FeSi (P2_13): biaxial strain in the (110) plane required for a given refractive index at 589 nm

The biaxial strain in the (110) plane is sought at which FeSi (P2_13) has a refractive index at 589 nm of 4.703 (tolerance 0.020). Runs are done with r2SCAN (shifted to the HSEsol gap) in VASP. No settings other than -4.5, -3, -1.5 and 0 % can be run.

Starting at -1.5 %, the result is 4.804. The value exceeds the target. To establish which way to go, a run at -3 % follows. It gives 4.702. This is within tolerance of the target, and the search ends.